Runs with rVV10 in VASP are used to find the pressure at which H10C14SNO (P2_1/c) reaches a lattice parameter c of 16.83 Å. A deviation of up to 0.04 Å is accepted. Calculations are available only at 0, 0.5, 1, 1.5 and 2 GPa.

The starting point is 2 GPa. There the value is 16.54 Å.
A result that is too low calls for a change of setting. The change is chosen because pressure usually shortens the lattice parameters. 1.5 GPa is taken next. It yields 16.68 Å.
The last two runs define a straight line. It meets the target at about 0.96 GPa. The next run is at 1 GPa, the nearest available setting, and gives 16.84 Å.
The target of 16.83 Å is reached within the tolerance. The search ends after three runs.